This page tracks a search for the biaxial strain in the (001) plane that brings the minimum direct gap of CsI (rock salt) to 4.030 eV within 0.020 eV, with each run done in VASP at the LAK level. The calculations can only be carried out at -3, -1.5, 0, +1.5 and +3 %, so the answer has to come from among these settings.

The search begins at +1.5 %, where the value is 4.122 eV. Since the value is too high and one point alone gives no direction, we try +3 % next, which yields 4.031 eV. This lies within the tolerance of the target, so the search ends here, after two runs.